The question is at which biaxial strain in the (0001) plane the Fermi velocity of RuMo (WC type) reaches 5.85 ×10⁵ m/s, within 0.05 ×10⁵ m/s. It is answered by rev-vdW-DF2 calculations in Quantum ESPRESSO. Prior to these calculations, the structures were relaxed with PBEsol. Runs may be carried out at -3.6, -2.4, -1.2 and 0 %, and at no other settings.

At 0 %, a value of 5.18 ×10⁵ m/s is found in the first run. Too low a value was returned by the first run, made at an extreme setting. This left settings on a single side, of which -1.2 % was taken next. It gave 5.52 ×10⁵ m/s. Linear estimation from the last two runs points to about -2.4 %, so -2.4 % is used as the nearest setting. This yields 5.86 ×10⁵ m/s. The result lies close enough to the target, and no further runs are needed. In total, three runs were made.